Calculations with r2SCAN in VASP 6.6.1 are used to determine the strain along [001] under uniaxial stress at which the transverse strain of Cs2InAgF6 (Fm-3m) equals 0.88 %, within 0.10 %. Only a limited set of settings is available for the calculations, namely -3, -1.5, +1.5 and +3 %.

A first run is made at +3 %, and a value of -0.90 % is obtained.

The next setting is fixed by the observation that a crystal that is stretched in one direction usually shrinks across it. As the present value is too low, the run is made at -1.5 %. It gives 0.55 %.

Drawing a straight line through the two most recent results places the target at about -2.5 %. The calculation is carried out at -3 %, the setting closest to this, giving 1.17 %.

The search is ended without success. Although 0.88 % is bracketed by the results for -3 % and -1.5 %, both lie outside the tolerance. The best available setting is -3 %, with 1.17 %, while interpolation suggests that the target would be reached at about -2.3 %.